The goal is a mean nearest-neighbour distance of 2.384 Å for ReMoS4 (single layer), give or take 0.001 Å. The question is what biaxial strain in its plane gets there. We use MACE-MPA-0 calculations in MACE to find out. Runs were possible at a fixed set of settings only. These were -1.5, -0.75, 0, +0.75 and +1.5 %.

The search begins at +1.5 %, with a result of 2.397 Å.

The current value is too high. Here the physics helps, since stretching a crystal usually moves its atoms apart. The next setting is therefore +0.75 %. It gives 2.394 Å.

Fitting a straight line to the last two runs gives about -1.75 %. So the next run is at -1.5 %. It gives 2.384 Å.

The target is reached, and the search ends after three runs.